A crystal with an electron affinity of 3.5 eV, within 0.2 eV, is sought among 12 films with (100) faces that contain oxygen. One candidate at a time is calculated with LAK in VASP. Before these calculations, the structures were relaxed with r2SCAN. Earlier calculations provide the band gap for every candidate. The following table collects these values.

```json
[
  {"candidate": "SiO2(100)", "crystal structure": "rutile", "film": "8.4 Å", "band gap (eV)": 5.68},
  {"candidate": "GeO2(100)", "crystal structure": "rutile", "film": "8.9 Å", "band gap (eV)": 3.17},
  {"candidate": "SnO2(100)", "crystal structure": "Pbcn", "film": "9.5 Å", "band gap (eV)": 1.76},
  {"candidate": "NaNO2(100)", "crystal structure": "Imm2", "film": "8.9 Å", "band gap (eV)": 2.70},
  {"candidate": "ScTaO4(100)", "crystal structure": "I-4m2", "film": "3.9 Å", "band gap (eV)": 4.84},
  {"candidate": "SnSiO4(100)", "crystal structure": "P-42_1m", "film": "4.5 Å", "band gap (eV)": 3.60},
  {"candidate": "Li2GeO3(100)", "crystal structure": "Cmc2_1", "film": "9.7 Å", "band gap (eV)": 4.62},
  {"candidate": "PbHBrO(100)", "crystal structure": "Pnma", "film": "7.3 Å", "band gap (eV)": 3.37},
  {"candidate": "YClO(100)", "crystal structure": "P4/nmm", "film": "9.7 Å", "band gap (eV)": 4.79},
  {"candidate": "Zn2AgBO4(100)", "crystal structure": "I-42m", "film": "11.8 Å", "band gap (eV)": 1.14},
  {"candidate": "MgBi2O6(100)", "crystal structure": "P4_2/mnm", "film": "4.9 Å", "band gap (eV)": 1.14},
  {"candidate": "HfSnO4(100)", "crystal structure": "Cmmm", "film": "13.5 Å", "band gap (eV)": 2.09}
]
```

Among films with (100) faces that contain oxygen, a larger band gap mostly goes with a smaller electron affinity. This is known from earlier results. We use it to choose the next candidate. Starting with Li2GeO3(100), the result is 1.9 eV. Too low a result calls for a smaller band gap. The candidate PbHBrO(100), at 3.37 eV, gives 3.5 eV. This crystal meets the target within the tolerance. The search is complete.